Among 10 crystals that contain lithium, one with a shear modulus of 37.26 GPa, within 1.00 GPa, was sought. Candidates were calculated one after another with PW91, using SIESTA. Values of mean nearest-neighbour distance from earlier calculations were available for all candidates and are given below.

```
candidate	mean nearest-neighbour distance (Å)
Li3Bi (Fm-3m)	2.9247
NaLiNb2O6 (R3)	1.9738
Li3As (Fm-3m)	2.6694
NaLiS (half-Heusler)	2.7010
Li2TaNbO6 (R3)	1.9457
Li2In (Cmcm)	2.8441
Li2ZrTi (Imma)	2.9258
LiBiTe2 (R-3m)	3.0720
Li3P (Fm-3m)	2.5966
LiPt3 (Cu3Au type)	2.7438
```

In earlier results for crystals that contain lithium, those with a larger mean nearest-neighbour distance tended to have a lower shear modulus. Candidates were chosen with this in mind.

For the first candidate, Li3As, the result was 30.84 GPa. A candidate with a smaller mean nearest-neighbour distance was needed because the result was too low. NaLiNb2O6, with 1.9738 Å, gave 42.09 GPa. Since the value exceeded the target, the next candidate was Li3P, with a larger mean nearest-neighbour distance of 2.5966 Å. Its result was 36.58 GPa. This crystal matched the target of 37.26 GPa, and the search was ended after three runs.